This search covers 10 crystals of four elements. The target bulk modulus is 242.39 GPa, with a tolerance of 7.00 GPa. One candidate at a time is calculated with MACE-MPA-0, using MACE.

The table below gives the volume per atom for each candidate. These values come from earlier calculations.

```
candidate            volume per atom (Å³)
PdPt2IrSi4 (Pm)                     14.93
TiSi2GeO8 (Immm)                     9.06
Sr2CrMoO8 (I-4m2)                   16.94
Ti2Co3Pt2Ir (C2/m)                  13.62
AlGa3P2N2 (Pm)                      15.50
TiTaSiC (P4/mmm)                    13.62
Al8As4P3N (R3m)                     20.33
NiCu4AgSn2 (Pm)                     14.95
Y4Pt4GeSn3 (P-43m)                  24.47
Al8Co3Ni2Cu3 (Pmm2)                 12.21
```

We use a rule from earlier results for crystals of four elements. In these crystals, the bulk modulus mostly falls as the volume per atom rises. So a larger volume per atom points to a lower bulk modulus.

We start with Al8Co3Ni2Cu3. The calculation gives 160.83 GPa. The result is too low. The search moves to a smaller volume per atom. The next candidate is TiSi2GeO8, at 9.06 Å³. It yields 242.41 GPa. This crystal meets the target within the tolerance. No further candidates are needed.